Among 10 crystals of three elements, a crystal with a minimum direct gap of 1.7 eV within 0.1 eV is sought. The candidates are calculated one after another with revPBE in Quantum ESPRESSO. The geometries used here had been obtained beforehand by relaxation with r2SCAN. For all candidates the mean atomic mass is available beforehand, as given below.

```
candidate	mean atomic mass (u)
Na3SbO4 (I-43m)	31.84
Pb6SeS5 (C2/m)	123.54
Ag2PbO2 (C2/c)	90.99
Na2CO3 (C2/m)	17.66
YNbO4 (P-4m2)	40.97
ScNbO4 (P-4m2)	33.64
SnSiO4 (F-43m)	35.13
SnSiO4 (P2_1/c)	35.13
KYS2 (R-3m)	48.03
Na2PbO2 (C2/c)	57.04
```

Earlier results indicate that, within crystals of three elements, the minimum direct gap mostly falls as the mean atomic mass rises: those with a higher mean atomic mass have a smaller minimum direct gap. The search was directed on this basis.

For Na2PbO2, the first crystal calculated, the minimum direct gap comes out as 2.2 eV. To lower the result, a crystal with a higher mean atomic mass is selected: Ag2PbO2 (90.99 u). Its calculation yields 1.6 eV. This crystal meets the target within the tolerance and is thus the one being looked for.